**Finding the biaxial strain in the (10-10) plane that gives Te (P3_221) a chosen in-plane stress**

For Te (P3_221), the task is to locate the biaxial strain in the (10-10) plane that gives an in-plane stress of −0.72 GPa, with a tolerance of 0.07 GPa. The runs are done with PBE+D3(BJ) in GPAW. We cannot choose the setting freely, because runs are possible only at -1, -0.5, +0.5 and +1 %.

A first calculation at −0.5 % yields −0.35 GPa. Our current result is too high. We know from physics that more stretching needs more tensile stress. This points to −1 % as the next setting, and the calculation gives −0.71 GPa. Since this lies within the tolerance, no further runs are needed. In total the search took two runs.